Finding the thickness of a film with (0001) faces that gives Li (hcp) the wanted mean nearest-neighbour distance

The goal is a mean nearest-neighbour distance of 2.9635 Å for Li (hcp), within 0.0060 Å. We vary the thickness of a film with (0001) faces and calculate each setting with PET-OMat-S in UPET. We can run the calculations only at 5, 10, 15 and 20 Å.

Starting at 5 Å, we obtain 2.8832 Å.
Our first run sits at an extreme setting, and its value comes out too low. Only settings on one side remain, so we try 10 Å next, which gives 2.9612 Å.
The result falls within the tolerance, and we stop after two runs.